# Search among point defects in crystals that contain oxygen for a target change in volume per atom

Which of 10 point defects in crystals that contain oxygen has a change in volume per atom of 9.99 %, within 0.20 %? The change in volume per atom is calculated for one candidate at a time, with r2SCAN in VASP. Earlier calculations provide the distance to the site's neighbours of every candidate. The values are shown below.

```
candidate	crystal structure	defect	mean distance to neighbours (Å)
Zr3TiO8	P-43m	Bi-doped, cell of 48 atoms	2.103
Ba2SnO4	Pbam	In-doped, cell of 28 atoms	2.262
CdGeO3	R-3	25% Sb	2.745
CaWO4	I4_1/a	Ba-doped, cell of 24 atoms	2.649
Ga4GeO8	C2/m	12.5% Pb	2.264
Pb3O4	Pbam	Ge-doped, cell of 28 atoms	2.452
CaH2CClO3	C2/m	La-doped, cell of 32 atoms	2.512
CaCd3O4	P4/mmm	16.7% Sb	2.381
TiGeO4	Cmmm	25% N	1.985
ScAlO3	R32	Ga-doped, cell of 40 atoms	2.018
```

A trend known from earlier results for point defects in crystals that contain oxygen was used: a larger distance to the site's neighbours mostly goes with a larger change in volume per atom.

For the first candidate, CaCd3O4 with 16.7% Sb, a value of 4.75 % is found. The last value lies below the target. Moving to a larger distance to the site's neighbours, Ba-doped CaWO4 (2.649 Å) is calculated, and 7.03 % is obtained. Since the value is too low, a candidate with a larger distance to the site's neighbours is chosen. CdGeO3 with 25% Sb (2.745 Å) gives 10.00 %. The target 9.99 % is thereby met, so this crystal was taken as the one looked for.